The target was a maximum zone-centre phonon frequency without LO shift of 205.6 cm⁻¹, within 1.0 cm⁻¹, for Na3BrCl2 (I4/mmm), to be reached by choosing the biaxial strain in the (110) plane. The calculations were done with PBEsol in VASP. The calculations could be set up only at the following settings: 0, +1, +2 and +3 %.

At 0 %, the first result was 183.6 cm⁻¹.

The value from the first run, made at the edge of the available settings, was too low. This left settings on one side only. +2 % came next and gave 199.6 cm⁻¹.

A straight line through the last two runs reached the target at about +2.8 %. The nearest available setting was +3 %, which gave 205.7 cm⁻¹.

This met the target within the tolerance. In all, three runs were made.

The following table records every run described above, in order of execution.

```
strain (%)  max. phonon at Γ, no LO shift (cm⁻¹)
0                                          183.6
2                                          199.6
3                                          205.7
```